# Finding the strain along [1-100] under uniaxial stress that gives TaWC2 (R-3m) a chosen mean nearest-neighbour distance

This protocol describes a search for the strain along [1-100] under uniaxial stress at which the mean nearest-neighbour distance of TaWC2 (R-3m) equals 2.2098 Å within 0.0003 Å. All runs use PBE in VASP 6.6.1. The runs can only be carried out at the following settings: -1.2, 0, +1.2 and +2.4 %.

The first run, at 0 %, gives 2.2092 Å. Known from physics: stretching a crystal usually moves its atoms apart. With the current value too low, the search moves to +2.4 % and obtains 2.2107 Å.

The last two runs, joined by a straight line, point to roughly +1.0 %. At +1.2 %, the nearest setting available, the result is 2.2099 Å. With this, the target of 2.2098 Å is met within the tolerance, and the search stops.